We have 10 crystals of space group C2/m and want the one whose minimum direct gap is 4.3 eV, give or take 0.1 eV. Using HSE06@PBE in GPAW, we compute the minimum direct gap candidate by candidate. The crystal structures had been relaxed beforehand, using r2SCAN.

The mean atomic mass is already known for every candidate, as listed below.

| candidate | mean atomic mass (u) |
|---|---|
| SiSn | 73 |
| TaNO | 70 |
| Si3Sn2 | 64 |
| Si7Ge | 34 |
| HfGe3O8 | 44 |
| Ga4GeO8 | 37 |
| HfMoN2O2 | 56 |
| SiGe3O8 | 31 |
| MgZn4O5 | 37 |
| TlAu3S2 | 143 |

Earlier results for crystals of space group C2/m show that those with a higher mean atomic mass mostly have a smaller minimum direct gap. We use this to guide the choice. The first candidate is HfGe3O8, and its minimum direct gap comes out as 3.8 eV. Below the target, so we choose SiGe3O8, whose mean atomic mass of 31 u is lower, and obtain 4.3 eV. That is within the tolerance, so the search is over.